For ScAlO3 (R32), the task is to tune the strain along [0001] under uniaxial stress until the density is 3.827 g/cm³ to within 0.005 g/cm³. The calculations were done with PBE in GPAW. The calculations can only be done at -2.4, -1.2, 0, +1.2 and +2.4 %. Any answer has to come from that set.

I started at 0 % and got 3.853 g/cm³. The value so far is too high. Since stretching a crystal usually lowers its density, the next setting to try is +2.4 %, which gave 3.804 g/cm³. Going by a straight line through the previous two points, the target should be near +1.3 %. At +1.2 %, the nearest setting on offer, the result is 3.829 g/cm³. +1.2 % does it, with 3.829 g/cm³. The target of 3.827 g/cm³ was reached in three runs.